# Picking out a crystal with the right density of states near the Fermi level from films with (110) faces that contain lead

Our goal is a crystal with a density of states near the Fermi level of 0.430 states/eV per atom, within 0.010 states/eV per atom, chosen from 8 films with (110) faces that contain lead. The calculations use PBEsol in the unnamed plane-wave code, and we run them for one candidate at a time.

Earlier calculations give us the mean nearest-neighbour distance of every candidate. These values are collected in the following table.

| candidate | crystal structure | film | mean nearest-neighbour distance (Å) |
|---|---|---|---|
| LiPb(110) | – | 10 Å, Pb at the surface | 2.9751 |
| InPb4Te5(110) | I4/mmm | 6.4 Å | 2.9944 |
| NaAuPb(110) | Fmmm | 7.3 Å | 2.9437 |
| ZnPdRuPb(110) | P4mm | 6.8 Å | 2.6178 |
| FeRu2Pb(110) | Heusler | 11.0 Å | 2.5902 |
| Ti3Mn3Rh3Ge2Pb(110) | – | 13 Å, Pb at the surface | 2.5361 |
| LaPbSe2(110) | – | 8 Å, Pb at the surface | 2.9609 |
| Ti7Ru14Si5Pb2(110) | – | 15 Å, Pb at the surface | 2.5425 |

Earlier results for films with (110) faces that contain lead show that those with a larger mean nearest-neighbour distance mostly have a lower density of states near the Fermi level. We can use this to guide our choice among the candidates.

1. We start with InPb4Te5(110), whose density of states near the Fermi level comes out as 0.217 states/eV per atom.
2. Too low. So the next pick has a smaller mean nearest-neighbour distance. NaAuPb(110), with 2.9437 Å, gives 0.425 states/eV per atom.

This matches the target of 0.430 states/eV per atom, so this crystal is the one we were looking for. The search took two runs.